In this example we search among 14 crystals that contain sulfur. The goal is an effective hole mass of 0.27 mₑ, within 0.04 mₑ. We run LAK calculations in VASP, one candidate after another. Before these calculations, the structures were relaxed. The method used for that step was r2SCAN. We already know the band gap for every candidate from earlier calculations. Here they are.

```
candidate,band gap (eV)
Zr2HfS6 (P-3m1),0.422
Cd6Te4SeS (Cm),0.959
HfP2S6 (Fdd2),2.926
KYS2 (R-3m),2.974
Mg6Te4SeS (Cm),0.957
Cd5SeS4 (R3m),1.489
Mg5Te4S (R3m),2.665
Cd6SeS5 (P3m1),1.575
NbTlS3 (Pnma),0.829
Zn2CdS3 (Cmc2_1),2.697
MgCd4HgSeS5 (Cm),1.738
SnS (Pnma),1.357
Zn2Cd4Se5S (P3m1),1.524
Zn7SeS6 (Imm2),2.870
```

Here is a useful pattern from earlier results. Among crystals that contain sulfur, the effective hole mass is mostly larger when the band gap is larger. This guides the search.

Let us begin with HfP2S6. Its effective hole mass is 1.67 mₑ.

The result is above what we want. We turn to Zr2HfS6, which has a smaller band gap of 0.422 eV. Its calculation gives 0.27 mₑ.

This crystal is the one we wanted. The search ends after two runs.